Calculations with PBE in CP2K are used to identify which of 10 crystals that contain iridium reaches a density of states near the Fermi level of 1.1 states/eV per atom, within 0.1 states/eV per atom. The candidates are treated one at a time. Relaxation of the crystal structures preceded these calculations and was carried out with PBEsol. The table below gives the known mean atomic mass of every candidate.

```
candidate   structure  mean atomic mass (u)
Ir3Ru4Re         P3m1                 145.9
LaIr5          P6/mmm                 183.3
HfCoIr2Si4         Pm                  91.8
IrRuSiGe         P4mm                  98.5
CoNiIrSi6        Imm2                  53.2
IrRu             R-3m                 146.6
Al3Cu2Ir         Cmmm                  66.7
Ga6AgIr         P-6m2                  89.8
NiIrSiGe       Pmn2_1                  87.9
Ti6CuIr          Pm-3                  67.9
```

Previous results for crystals that contain iridium reveal that the mean atomic mass and the density of states near the Fermi level tend to rise together, those with a higher mean atomic mass mostly having a higher density of states near the Fermi level. This helps to narrow the search. The first calculation, for HfCoIr2Si4, yields 0.4 states/eV per atom. The last result lies below the target, which points to a crystal with a higher mean atomic mass. IrRu, at 146.6 u, produces 0.9 states/eV per atom. The target should lie near a mean atomic mass of 168.5 u, by a straight line through the last two results. LaIr5 has 183.3 u, the nearest value left. The calculation gives 1.3 states/eV per atom. The results gathered so far, read alongside the guiding rule, place the mean atomic mass of the sought crystal somewhere between 146.6 u and 183.3 u. No untested candidate sits within those bounds, and so the search ends here. The closest value came from LaIr5, with 1.3 states/eV per atom.